The question is which biaxial strain in the (001) plane brings the band gap of K3SiF7 (P4/mbm) to 6.070 eV, with a tolerance of 0.007 eV. It is answered with LDA calculations in VASP. All structures had previously been relaxed with r2SCAN. Results can be obtained for -2.25, -1.5, -0.75 and 0 %, and for no setting in between or beyond.

Starting at 0 %, the result is 6.027 eV. Starting from an extreme setting gave a value that is too low. That leaves settings on one side only, and the next run, with -1.5 %, gives 6.117 eV. The linear estimate from the last two runs is about -0.72 %. The closest setting that can be run is -0.75 %, and it gives 6.071 eV. This run is within the tolerance. No further settings are tried.